In this exercise, the change in volume per atom of 9 bismuth-doped crystals is calculated one candidate at a time, using PBEsol in GPAW 26.7.0, until one comes within 0.1 % of 3.8 %. Earlier calculations have already provided the distance to the site's neighbours for all the candidates, which are listed here.

```
candidate  crystal structure                      defect  mean distance to neighbours (Å)
Si3Ge5Sn2                R3m  Bi-doped, cell of 30 atoms                             2.76
Si3GeSn                   Cm  Bi-doped, cell of 30 atoms                             2.69
SiSn3O8                  R-3  Bi-doped, cell of 24 atoms                             2.23
SiGe3C4                P-43m  Bi-doped, cell of 32 atoms                             2.25
GaAs             zinc blende  Bi-doped, cell of 32 atoms                             2.65
Ge3C                    P3m1  Bi-doped, cell of 32 atoms                             2.72
ZnCd5Se6                  R3  Bi-doped, cell of 24 atoms                             2.90
Si9Ge5                   R3m  Bi-doped, cell of 42 atoms                             2.69
Si3Sn2C5                 R3m  Bi-doped, cell of 30 atoms                             2.30
```

Earlier results for bismuth-doped crystals show that those with a larger distance to the site's neighbours mostly have a smaller change in volume per atom, and we use this to guide the choice.

The first candidate is Bi-doped GaAs, whose change in volume per atom comes out at 2.0 %. Since the value is too low, we try Bi-doped Si3Sn2C5, whose distance to the site's neighbours is smaller at 2.30 Å. The result is 3.8 %. This crystal meets the requirement, so no further candidates need to be checked.